# Cd5Te2SeS2 (R3m): the strain along [0001] under uniaxial stress required for a specified volume per atom

To locate the strain along [0001] under uniaxial stress giving a volume per atom of 28.61 Å³ (within 0.02 Å³) for Cd5Te2SeS2 (R3m), a series of Stillinger-Weber calculations was run in LAMMPS. The grid of settings comprised -2.25, -1.5, -0.75 and 0 % only.

At -0.75 %, the initial calculation yielded 28.72 Å³. The value obtained so far was too high. Since stretching a crystal usually gives it more volume, the next run used -1.5 %, which gave 28.62 Å³. This agreed with the target of 28.61 Å³ within the tolerance, and no more runs were needed after two runs.